Search over biaxial strain in the (100) plane for a prescribed mean nearest-neighbour distance of ZrPtS4 (P2/m)

To identify the biaxial strain in the (100) plane giving a mean nearest-neighbour distance of 2.468 Å (tolerance 0.001 Å) for ZrPtS4 (P2/m), we performed rev-vdW-DF2 calculations in VASP at several settings. Runs are available at -1, 0, +1 and +2 % and at no other settings.

A calculation at 0 % gives a value of 2.460 Å. Given that stretching a crystal usually moves its atoms apart, and that the value found so far is too low, the search continues at +2 %. The result there is 2.468 Å. As this falls within the tolerance, the search stops, having taken two runs in total.